For ZrHfO4 (P-4m2), the strain along [110] under uniaxial stress is sought at which the uniaxial stress comes to -5.206 GPa, with a tolerance of 0.700 GPa. The runs are PBEsol calculations performed in VASP. Calculations can be carried out only at -1.6, -0.8, +0.8 and +1.6 %.

The initial run is made at -0.8 % and yields -3.600 GPa. The current value is too high. It is known that more stretching needs more tensile stress. The search therefore moves to -1.6 %, which yields -7.245 GPa. The search ends without a suitable setting. Although -5.206 GPa lies between the results for the adjacent settings -1.6 % and -0.8 %, both fall outside the tolerance. The nearer result is that for -0.8 %, -3.600 GPa, and a straight line between the two reaches the target at about -1.15 %.